## Films that contain bismuth: a search on band gap

Question: which of 14 films that contain bismuth has a band gap of 3.01 eV, within 0.08 eV? We calculate the band gap one candidate at a time, using PBE in VASP.

Earlier calculations cover the mean nearest-neighbour distance of each candidate. The values are collected in this table.

\begin{tabular}{lrrr}
\hline
candidate & crystal structure & film & mean nearest-neighbour distance (Å) \\
\hline
TlBiSe2(11-20) & R-3m & 4.3 Å & 2.82 \\
TlBi2(11-20) & P6/mmm & 11.5 Å & 3.23 \\
PdBiSb(001) & P-1 & 6.3 Å & 2.78 \\
InBi(100) & P4/nmm & 14.9 Å & 3.13 \\
PdBi(11-20) & NiAs type & 6.5 Å & 2.80 \\
TaBiO4(110) & I4\_1/amd & 8.0 Å & 1.95 \\
Bi3SbTe5Se(010) & Cm & 8.6 Å & 2.83 \\
Bi2SeO2(101) & I4/mmm & 11.2 Å & 2.37 \\
BiSb3Te4S2(010) & Cm & 4.2 Å & 2.66 \\
BiSb(010) & P2\_1/m & 8.9 Å & 2.95 \\
KBiS2(11-20) & R-3m & 8.3 Å & 2.74 \\
LuYBiAs(11-20) & R3m & 4.2 Å & 2.79 \\
AlInBiSb(11-20) & R3m & 9.2 Å & 2.76 \\
LaBi3(111) & Cu3Au type & 8.7 Å & 3.41 \\
\hline
\end{tabular}

In earlier results for films that contain bismuth, candidates whose mean nearest-neighbour distance is larger mostly have a band gap that is smaller. We rely on this when choosing. Candidate 1 is TlBi2(11-20). It gives 0.00 eV. Since the value is too low, we look for a smaller mean nearest-neighbour distance. TaBiO4(110) has 1.95 Å. It gives 3.00 eV. This crystal meets the target of 3.01 eV within the tolerance. We stop here, after two runs.